# How the strain along [001] under uniaxial stress can bring WMoO5 (I4mm) to a wanted volume per atom

This part of the report searches for the strain along [001] under uniaxial stress that gives WMoO5 (I4mm) a volume per atom of 17.636 Å³, within 0.010 Å³, based on calculations with PBEsol in VASP. Only the settings -1, -0.5, 0, +0.5 and +1 % were available for the runs.

The first run, at 0 %, gives 17.607 Å³. Physics gives a clear hint here: stretching a crystal usually gives it more volume. With the value too low, the next setting to try was +1 %, and it produced 17.705 Å³. From a linear estimate based on the last two runs, the target should be reached at about +0.30 %. Running at the nearest available setting, +0.5 %, gives 17.656 Å³. Neither 0 % nor +0.5 % meets the tolerance, although the target of 17.636 Å³ lies between their results and the two settings are neighbours. The closest result is 17.656 Å³, from +0.5 %. Drawing a straight line between both results gives about +0.30 % for the target.